A series of PET-OMAD-S calculations in UPET was undertaken to establish the strain along [100] under uniaxial stress at which the mean nearest-neighbour distance of In4Sb2AsP (Pm) lies within 0.0005 Å of 2.6373 Å. Runs are possible at -2, -1, 0, +1 and +2 % and at no other settings.

The initial run was made at 0 % and produced 2.6393 Å.

The value obtained so far is too high. Since stretching a crystal usually moves its atoms apart, the next run was made at -2 %, which gives 2.6350 Å.

On a straight-line estimate through the last two results, the target lies at about -0.9 %. The next run was therefore made at -1 %, the nearest possible setting, and gave 2.6370 Å.

This value agrees with the target of 2.6373 Å within the tolerance, and the search ends here.